What pressure brings the change in volume per atom of ZrSi3O8 (R3m) to -1.27 %, within 0.06 %? This was settled by calculations with PBE, using VASP. The settings at which runs are possible are limited to 0.5, 1, 1.5 and 2 GPa.

The search was started at 2 GPa, where -1.67 % was obtained.

Since the first run already used an extreme setting and its value came out too low, the search could only continue in one direction. The next run was made at 1.5 GPa, which gave -1.27 %. The tolerance is met by this value, so the search was concluded.